## Setting the mean nearest-neighbour distance of Ti2O3 (R-3c) by biaxial strain in the (0001) plane

The aim is to find the biaxial strain in the (0001) plane at which Ti2O3 (R-3c) has a mean nearest-neighbour distance of 1.9999 Å to within 0.0010 Å, using PBEsol in VASP 6.6.1. We can carry out calculations at 0, +1, +2 and +3 %, and at no other settings.

At +3 % the result is 2.0260 Å. So far the result is too high, and stretching a crystal usually moves its atoms apart. That points to +2 %, which gives 2.0168 Å. The last two points, joined by a straight line, meet the target at about +0.2 %. We used 0 %, the nearest setting, which gives 1.9995 Å. This is close enough to 1.9999 Å, and the search ends after three runs.

The runs described above are listed below in the order in which they were carried out.

```
strain (%)  mean nearest-neighbour distance (Å)
3                                        2.0260
2                                        2.0168
0                                        1.9995
```